The aim was to find the pressure for which the minimum direct gap of AlN (rock salt) equals 5.77 eV to within 0.03 eV. To this end, PBEsol calculations were run with the unnamed code. The accessible settings are restricted to -2, -1, 0, 0.3, 0.7, 1.5, 3, 5, 7.5 and 10 GPa, and no runs are possible at any other value.

At -1 GPa, a value of 5.57 eV was obtained in the first run. The first value lies below the target. To establish which way to proceed, a second run was carried out at -2 GPa. The result was 5.52 eV. A straight line through the last two runs reaches the target at about 3.00 GPa. The nearest available setting, 3 GPa, was used next and gave 5.79 eV. This lies within the tolerance, and the search is ended.

The runs are summarized below in chronological order.

```
pressure (GPa)  minimum direct gap (eV)
-1                                 5.57
-2                                 5.52
3                                  5.79
```